## Searching crystals that contain scandium for a given effective hole mass

This section looks for one among 11 crystals that contain scandium with an effective hole mass of 0.365 mₑ, within 0.070 mₑ. Candidates are calculated one at a time with r2SCAN+rVV10 in VASP. The structures used here come from an earlier relaxation with PBE.

The table below lists the minimum direct gap of each candidate. These values come from earlier calculations.

```
candidate           minimum direct gap (eV)
LaScSb2O6 (R3m)                         3.8
ScInSe3 (Cm)                            0.9
Sc2ZrPbO6 (Pmn2_1)                      3.5
ScTaO4 (P2_1/c)                         4.1
SrScCuS3 (Cmcm)                         1.3
LaY2ScO6 (R3)                           4.9
ScAlGa2N4 (Pm)                          3.1
YScN2 (C2/m)                            1.1
Y6ScInN8 (C2/m)                         1.1
Y3Sc2N5 (R-3m)                          1.1
YScAl2O6 (P4/mmm)                       2.4
```

The choice is guided by earlier results. For crystals that contain scandium, those with a larger minimum direct gap mostly show a larger effective hole mass. The search begins with YScAl2O6, which gives 0.714 mₑ. This is too high. So the next candidate should have a smaller minimum direct gap. It is SrScCuS3, with a minimum direct gap of 1.3 eV. It gives 0.629 mₑ. This lies above the target. A crystal with a smaller minimum direct gap is tried next: YScN2, at 1.1 eV. The result is 0.375 mₑ. This crystal is the one sought. The search took three runs.